Electron affinity of films with (001) faces: search for a set value

Question: which of the 13 films with (001) faces has an electron affinity of 1.321 eV, within 0.200 eV? The electron affinity is calculated with r2SCAN in GPAW, one candidate at a time.

Earlier calculations give the following values of band gap for the candidates.

| candidate | crystal structure | film | band gap (eV) |
|---|---|---|---|
| MgH2(001) | rutile | 4.5 Å | 3.7 |
| AlN(001) | rock salt | 6.1 Å | 3.7 |
| CsI3(001) | Pnma | 15.7 Å | 2.2 |
| NaBF4(001) | Cmcm | 13.8 Å | 8.9 |
| RhPSe(001) | P2_13 | 11.6 Å | 0.3 |
| NbAlO4(001) | C2/m | 18.5 Å | 3.7 |
| LiAgCl2(001) | – | 11 Å, Li at the surface | 2.6 |
| MgF2(001) | rutile | 4.5 Å | 6.6 |
| HfMoN2O2(001) | C2/m | 13.0 Å | 1.4 |
| MgGeO2(001) | Pnma | 15.1 Å | 1.8 |
| BiVO4(001) | I4_1/a | 8.7 Å | 2.2 |
| TiO2(001) | Pnma | 13.5 Å | 3.0 |
| Cs2Se(001) | Pnma | 10.7 Å | 2.0 |

Trend for films with (001) faces from earlier results: larger band gap, mostly smaller electron affinity. The candidates are chosen accordingly. For MgH2(001), the first candidate, the electron affinity is 1.544 eV. Too high, so a crystal with a larger band gap is next: MgF2(001), with band gap 6.6 eV. It gives 1.358 eV. This crystal is the one sought, and the search ends.